## Effect of share of Br replaced by Cl on the longitudinal speed of sound of NaBr (rock salt)

This search finds the share of Br replaced by Cl that brings the longitudinal speed of sound of NaBr (rock salt) to 3.462 km/s, with a tolerance of 0.060 km/s. All runs were done with PBEsol in VASP. For this question, the choice is limited to 0, 25, 50, 75 and 100 %, since those are the only settings at which runs are possible.

The first run, at 75 %, gives 4.216 km/s. That is too high, and a single run does not tell us which way to move. A second run at 50 % gives 3.883 km/s.

From a linear estimate through the last two points, the target should be reached at roughly 18 %. Running at the nearest setting, 25 %, gives 3.616 km/s. The last two runs suggest, by a straight line, a setting of about 11 %. At 0 %, the closest available, the result is 3.432 km/s. This is acceptably close to the target of 3.462 km/s, so the search is complete.